## The volume per atom of crystals that contain yttrium: a search for a target value

The task is to find a crystal with a volume per atom of 20.8 Å³ among 8 crystals that contain yttrium. A result within 0.4 Å³ counts. We run PBEsol in GPAW, one candidate at a time. To guide the choice, we use the mean atomic mass. It is known for all candidates, as listed below.

```
candidate,structure,mean atomic mass (u)
YScAl2O6,Imm2,28
YNbO4,C2/c,41
YInPt,P-62m,133
Y3AlC,Pm-3m,61
YSc4InN6,Cm,39
Y3Al2InN6,P3m1,43
Y3AgTeSeS3,P-6,75
Y4MgP4O,P-43m,52
```

We can use a trend seen in crystals that contain yttrium. Those with a higher mean atomic mass mostly have a larger volume per atom. We start with YSc4InN6. The result is 11.9 Å³. With the result below the target, the search moved to Y3AgTeSeS3, whose mean atomic mass is higher at 75 u, and obtained 36.1 Å³. A linear estimate from the last two results points to a mean atomic mass near 52 u. The closest remaining candidate is Y4MgP4O, with 52 u. Its result is 20.9 Å³. So this is the crystal that matches the target of 20.8 Å³. The search ends.